**Picking a crystal by its elastic constant C11 from crystals of space group P-3m1 that contain oxygen**

The task is to find, among 8 crystals of space group P-3m1 that contain oxygen, a crystal whose elastic constant C11 is 296 GPa within 7 GPa. I run MACE-MPA-0 in MACE 0.3.16 for one candidate after another.

Here is the formation energy of each candidate, as known from previous calculations.

| candidate | formation energy (eV/atom) |
|---|---|
| Ca2ZnO3 | −2.510 |
| AlAu2BiO4 | −1.212 |
| Sc2O3 | −3.579 |
| Ce2TiO6 | −3.334 |
| CsAg3O2 | −0.498 |
| GaAu2BiO4 | −0.935 |
| Ca2MgO3 | −2.942 |
| InAu2BiO4 | −0.948 |

To pick candidates, I rely on what earlier results show for crystals of space group P-3m1 that contain oxygen: those with a higher formation energy mostly have a lower elastic constant C11.

I begin the search with Ca2ZnO3 and obtain 190 GPa. The result is below the target. I therefore choose Sc2O3, with a lower formation energy of −3.579 eV/atom, and get 299 GPa. It matches the target of 296 GPa within the tolerance, so this is the crystal I was looking for.